Matching a target effective hole mass among crystals with the zinc-blende structure

This search looked for a crystal among 10 crystals with the zinc-blende structure whose effective hole mass came to 0.23 mₑ within 0.01 mₑ, calculating each candidate in turn with WC in FLEUR MaX-R8.1. Before these calculations, all structures had been relaxed using PBEsol. Earlier calculations had already given the minimum direct gap of every candidate. These values were as follows.

\begin{tabular}{lr}
\hline
candidate & minimum direct gap (eV) \\
\hline
GaP & 1.774 \\
AlAs & 1.853 \\
ZnS & 2.052 \\
GaAs & 0.363 \\
CdSe & 0.439 \\
BN & 8.826 \\
ZnSe & 1.207 \\
BAs & 3.262 \\
MgTe & 2.331 \\
BeSe & 4.245 \\
\hline
\end{tabular}

Since earlier results for crystals with the zinc-blende structure had mostly paired a larger minimum direct gap with a larger effective hole mass, this relation was used to pick the next candidate.

1. First, GaP was calculated, giving 0.20 mₑ.
2. Since the value was below the target, the search moved to a larger minimum direct gap with MgTe, at 2.331 eV, which gave 0.40 mₑ.
3. A linear estimate through the last two results suggested a minimum direct gap near 1.858 eV. The nearest remaining candidate, AlAs at 1.853 eV, yielded 0.23 mₑ.

With this result, the crystal that had been sought was found after three runs.